Finding the biaxial strain in the (110) plane at which ReWO6 (P4/mmm) reaches a target mean nearest-neighbour distance

The question is at which biaxial strain in the (110) plane the mean nearest-neighbour distance of ReWO6 (P4/mmm) reaches 1.897 Å, within 0.002 Å. This can be answered with calculations using PET-MAD-S 1.6 in UPET. Runs can be set up at -3, -1.5, 0, +1.5 and +3 %, but not at any setting other than these.

The first run, at 0 %, gives 1.874 Å. Here it helps to recall that stretching a crystal usually moves its atoms apart. The value is currently too low, so the next run uses +1.5 % and gives 1.886 Å.

Fitting a straight line to the last two runs gives roughly +2.9 %. Taking the nearest available setting, +3 %, the result is 1.896 Å. This result is close enough to 1.897 Å, and the search ends after three runs.

Here are all the runs described above, in the order they were made:

```
strain (%)  mean nearest-neighbour distance (Å)
0                                         1.874
1.5                                       1.886
3                                         1.896
```